Finding a crystal with a chosen longitudinal speed of sound among crystals that contain ruthenium

This search goes through 12 crystals that contain ruthenium to find one with a longitudinal speed of sound of 4.937 km/s within 0.070 km/s. The calculations use PBEsol in the unnamed code, one crystal at a time. For all candidates, the mean atomic mass is known in advance. The values are as follows.

| candidate | structure | mean atomic mass (u) |
|---|---|---|
| ZrTaNbRu3 | P4mm | 111.4 |
| AlCuRu2 | Pmm2 | 73.2 |
| TiTaRhRu | P4mm | 108.2 |
| TaNbRu3W | P4mm | 126.8 |
| RuMo | P4/mmm | 98.5 |
| TiAlIrRu | P4mm | 92.0 |
| Ba2TiRuO6 | P4/mmm | 52.0 |
| Rh3Ru | Cu3Au type | 102.5 |
| Ba2RuSnO6 | Fm-3m | 59.0 |
| FeRu2Pb | Heusler | 116.3 |
| Ti2Al2RhIrRu2 | I4mm | 80.9 |
| Ti2RuC2N | P-3m1 | 39.1 |

For crystals that contain ruthenium, previous results indicate that the longitudinal speed of sound is mostly lower where the mean atomic mass is higher. This trend is used to choose candidates.

Starting with Ti2Al2RhIrRu2, we obtain a longitudinal speed of sound of 6.261 km/s. To bring the value down, we go to a higher mean atomic mass. The candidate FeRu2Pb, at 116.3 u, gives 4.929 km/s. It matches the target of 4.937 km/s within the tolerance, and the search stops after two runs.